**Selecting from crystals of space group P2_13 by heat capacity at 300 K**

Using PET-OMAD-S in UPET, we calculate the heat capacity at 300 K of 15 crystals of space group P2_13 one after the other until one reaches 24.1 J/(K·mol of atoms) within 0.1 J/(K·mol of atoms).

The following table gives, for every candidate, the mean nearest-neighbour distance known from earlier calculations.

```
candidate	mean nearest-neighbour distance (Å)
HfSO	2.227
TcSi	2.378
FeSi	2.256
ZrSO	2.240
CoSbS	2.357
RuSi	2.376
NiAsSe	2.397
TiSO	2.112
NiBiSe	2.508
PdBiSe	2.639
AlPd	2.554
PdSi	2.555
IrSbS	2.459
SnSO	2.295
AlRu	2.459
```

Earlier calculations on crystals of space group P2_13 reveal a trend: the crystals with a larger mean nearest-neighbour distance mostly show a higher heat capacity at 300 K as well. The search follows this trend. For RuSi, our first candidate, the calculation yields 21.9 J/(K·mol of atoms). The value lies below the target. We therefore choose PdBiSe, with a larger mean nearest-neighbour distance of 2.639 Å, and obtain 24.5 J/(K·mol of atoms). A straight line through the last two results puts the target at a mean nearest-neighbour distance of about 2.599 Å. Among the remaining candidates, PdSi comes nearest (2.555 Å), and it gives 24.1 J/(K·mol of atoms). The crystal therefore satisfies the condition, and the search stops here.